# On the choice of biaxial strain in the (110) plane that gives SrTiO3 (cubic perovskite) a desired maximum zone-centre phonon frequency without LO shift

For SrTiO3 (cubic perovskite), the aim is to find the biaxial strain in the (110) plane at which the maximum zone-centre phonon frequency without LO shift comes to 600.6 cm⁻¹ within 4.0 cm⁻¹. Calculations with PBE, carried out in Quantum ESPRESSO 7.5, settle the matter. The search is confined to the settings -3.6, -2.4, -1.2 and 0 %, since these are the only ones at which a run can be made.

Starting at 0 %, one obtains 510.1 cm⁻¹. Since the first run used a boundary setting and fell short of the target, there was no choice about the direction in which to proceed. The following run, with -1.2 %, gave 535.0 cm⁻¹.

The last two runs, joined by a straight line, suggest that the target is reached at about -4.4 %. We therefore take -3.6 %, the nearest setting, and obtain 599.1 cm⁻¹. That is close enough to 600.6 cm⁻¹, so no further run is needed.